Searching among crystals of three elements for a given volume per atom

The task is to find, among 12 crystals of three elements, a crystal whose volume per atom is 27.6 Å³, with a tolerance of 0.7 Å³. Each candidate is calculated in turn using r2SCAN in the unnamed code. For each candidate we already know the mean atomic mass, as listed below.

```json
[
  {"candidate": "Ga5AsP4", "structure": "I-4", "mean atomic mass (u)": 55},
  {"candidate": "Y3Mg2Sn", "structure": "P-3m1", "mean atomic mass (u)": 72},
  {"candidate": "ZrSi3O8", "structure": "P2/m", "mean atomic mass (u)": 25},
  {"candidate": "Al2In3As5", "structure": "I-4m2", "mean atomic mass (u)": 77},
  {"candidate": "Li2PtH6", "structure": "Fm-3m", "mean atomic mass (u)": 24},
  {"candidate": "Zn3CdS4", "structure": "P3m1", "mean atomic mass (u)": 55},
  {"candidate": "NbVSe4", "structure": "Pmma", "mean atomic mass (u)": 77},
  {"candidate": "Pb5SeS4", "structure": "C2/m", "mean atomic mass (u)": 124},
  {"candidate": "NbCo6Mo", "structure": "P4/mmm", "mean atomic mass (u)": 68},
  {"candidate": "K3TaO8", "structure": "I-42m", "mean atomic mass (u)": 36},
  {"candidate": "Sr6ZrO8", "structure": "Fm-3m", "mean atomic mass (u)": 50},
  {"candidate": "GaAl3N4", "structure": "Amm2", "mean atomic mass (u)": 26}
]
```

For crystals of three elements, previous results indicate that the volume per atom is mostly larger where the mean atomic mass is higher. The search makes use of this when choosing the next crystal.

1. Starting with Ga5AsP4, we obtain a volume per atom of 20.7 Å³.
2. That is too low, so the next candidate is a crystal with a higher mean atomic mass: Al2In3As5, whose mean atomic mass is 77 u. It gives 26.1 Å³.
3. As the result lies below the target, the next choice is Pb5SeS4, with a higher mean atomic mass of 124 u. It gives 27.2 Å³.

This crystal meets the requirement, and the search is complete.